We look for a crystal among 12 crystals that contain niobium with a density of 8.581 g/cm³. A result within 0.300 g/cm³ counts. Each candidate is calculated on its own with LDA in Quantum ESPRESSO.

Below is the known mean atomic mass for each candidate.

```
candidate          mean atomic mass (u)
NbAs (I4_1md)                        84
Hf3Nb3CrN7 (Cm)                      69
TiNbC (R3m)                          51
TaNbSi2 (P4/mmm)                     83
NbTe2 (CdI2 type)                   116
TiNbAl4 (Amm2)                       41
Ba2YNbO6 (Fm-3m)                     55
Ti3NbN4 (R-3m)                       37
Hf4Nb3 (Imm2)                       142
NbWCN (P4/mmm)                       76
Li2TaNbO6 (R-3)                      38
NbAl3 (I4/mmm)                       43
```

For crystals that contain niobium, earlier results show that the mean atomic mass and the density mostly rise together. So a higher mean atomic mass points to a higher density. I chose candidates with this in mind. The search begins with NbAl3. Its density is 4.722 g/cm³. This is too low. So we pick a crystal with a higher mean atomic mass: TaNbSi2, with 83 u. It gives 8.440 g/cm³. This is within the tolerance of the target. So this is the crystal we were looking for.